Among 12 tin-doped crystals, we look for one whose substitution energy comes to 2.6 eV, allowing 0.1 eV either way. We calculate the substitution energy with PET-OMat-S in UPET, one crystal at a time.

The following table gives one value per candidate: its distance to the site's neighbours, as found in earlier calculations.

```json
[
  {"candidate": "FeSi", "crystal structure": "CsCl type", "defect": "Sn-doped, cell of 32 atoms", "mean distance to neighbours (Å)": 2.49},
  {"candidate": "AlGaPN", "crystal structure": "R3m", "defect": "Sn-doped, cell of 28 atoms", "mean distance to neighbours (Å)": 2.31},
  {"candidate": "Al2Ga3As2P3", "crystal structure": "Cm", "defect": "Sn-doped, cell of 30 atoms", "mean distance to neighbours (Å)": 2.57},
  {"candidate": "GaAlAs2", "crystal structure": "P3m1", "defect": "Sn-doped, cell of 36 atoms", "mean distance to neighbours (Å)": 2.63},
  {"candidate": "ScAl3C3", "crystal structure": "P6_3/mmc", "defect": "Sn-doped, cell of 42 atoms", "mean distance to neighbours (Å)": 2.19},
  {"candidate": "Si3GeO8", "crystal structure": "C2", "defect": "Sn-doped, cell of 24 atoms", "mean distance to neighbours (Å)": 1.94},
  {"candidate": "BaSi2", "crystal structure": "P4_332", "defect": "Sn-doped, cell of 48 atoms", "mean distance to neighbours (Å)": 2.69},
  {"candidate": "Al7As5P2", "crystal structure": "R3m", "defect": "Sn-doped, cell of 42 atoms", "mean distance to neighbours (Å)": 2.62},
  {"candidate": "AlAgTe2", "crystal structure": "R3m", "defect": "Sn-doped, cell of 28 atoms", "mean distance to neighbours (Å)": 3.10},
  {"candidate": "Sc5In2N7", "crystal structure": "Immm", "defect": "Sn-doped, cell of 28 atoms", "mean distance to neighbours (Å)": 2.26},
  {"candidate": "KNa3Al2In2", "crystal structure": "P-4m2", "defect": "Sn-doped, cell of 32 atoms", "mean distance to neighbours (Å)": 3.26},
  {"candidate": "Al3Ga3As4P2", "crystal structure": "P3m1", "defect": "Sn-doped, cell of 36 atoms", "mean distance to neighbours (Å)": 2.61}
]
```

Earlier results for tin-doped crystals show that those with a larger distance to the site's neighbours mostly have a lower substitution energy. We can use this to guide our choice among the candidates. We begin the search with Sn-doped Al7As5P2. The result is 2.4 eV. Too low, so next comes Sn-doped Al3Ga3As4P2 with a smaller distance to the site's neighbours of 2.61 Å, giving 1.5 eV. The result for Sn-doped Al3Ga3As4P2 does not follow the rule of thumb and moves away from the target. So we should not rely on the distance to the site's neighbours alone. The search continues. Since the value is too low, a crystal with a smaller distance to the site's neighbours is chosen next. This is Sn-doped AlGaPN, with 2.31 Å, and it gives 0.7 eV. Against our expectation, Sn-doped AlGaPN lands further from the target. This reminds us that the distance to the site's neighbours is not the whole story. We carry on with the search. Since the value is too low, a crystal with a smaller distance to the site's neighbours is chosen next. This is Sn-doped Si3GeO8, with 1.94 Å, and it gives 4.7 eV. A straight line through the last two results puts the target at a distance to the site's neighbours of about 2.13 Å. Of the candidates left, Sn-doped ScAl3C3 comes nearest, with 2.19 Å, and it gives 2.6 eV. We can stop here: this crystal meets the target of 2.6 eV.